**Screening crystals of two elements by elastic constant C11**

This search looks for an elastic constant C11 of 188.17 GPa, within 10.00 GPa, among 13 crystals of two elements. Each candidate is calculated in turn with optB88-vdW in SIESTA 5.4.2. For each candidate, the formation energy is known from previous calculations. These values are shown below.

<table>
<tr><th>candidate</th><th>formation energy (eV/atom)</th></tr>
<tr><td>AlCo (CsCl type)</td><td>-0.61</td></tr>
<tr><td>WP (WC type)</td><td>-0.35</td></tr>
<tr><td>SrSi2 (I4/mmm)</td><td>-0.06</td></tr>
<tr><td>TiN (rock salt)</td><td>-2.19</td></tr>
<tr><td>HfO2 (P4_2/nmc)</td><td>-3.85</td></tr>
<tr><td>TiPt3 (Cu3Au type)</td><td>-0.88</td></tr>
<tr><td>HgTe (wurtzite)</td><td>-0.17</td></tr>
<tr><td>CdTe (wurtzite)</td><td>-0.38</td></tr>
<tr><td>TiPd3 (Cu3Au type)</td><td>-0.65</td></tr>
<tr><td>TiZn3 (Cu3Au type)</td><td>-0.22</td></tr>
<tr><td>Ti2Co (antifluorite)</td><td>-0.11</td></tr>
<tr><td>LaIn (CsCl type)</td><td>-0.51</td></tr>
<tr><td>NaPt2 (cubic Laves)</td><td>-0.42</td></tr>
</table>

Earlier results for crystals of two elements show that a higher formation energy mostly goes with a lower elastic constant C11. This trend guides the choice of candidates.

1. Our first candidate, AlCo, yields 268.80 GPa.
2. This exceeds the target. The next candidate has a higher formation energy. We choose SrSi2, with -0.06 eV/atom, which yields 48.39 GPa.
3. We draw a straight line through the last two results. It places the target near a formation energy of -0.41 eV/atom. The nearest remaining candidate, NaPt2 at -0.42 eV/atom, gives 199.24 GPa.
4. By a linear estimate, the target corresponds to a formation energy of about -0.39 eV/atom. CdTe, at -0.38 eV/atom, is the nearest remaining choice. It yields 52.92 GPa.

A total of four runs did not yield the wanted crystal. The search rule, together with these results, points to a formation energy between -0.42 eV/atom and -0.38 eV/atom. None of the untried candidates has a formation energy within these bounds. The result closest to the target was that of NaPt2, at 199.24 GPa.